Density of ZnTe (P6_3mc) as a function of biaxial strain in the (0001) plane

We determine, with bond-order in LAMMPS 22 Jul 2025, the biaxial strain in the (0001) plane at which ZnTe (P6_3mc) attains a density of 5.92 g/cm³ to within 0.01 g/cm³. Calculations are available only at -1, 0, +1 and +2 %.

A first calculation at 0 % yields 5.85 g/cm³. With the value too low, the next step follows from physics: stretching a crystal usually lowers its density. Hence -1 %, giving 5.91 g/cm³. This is within tolerance of the target, and no further runs are needed.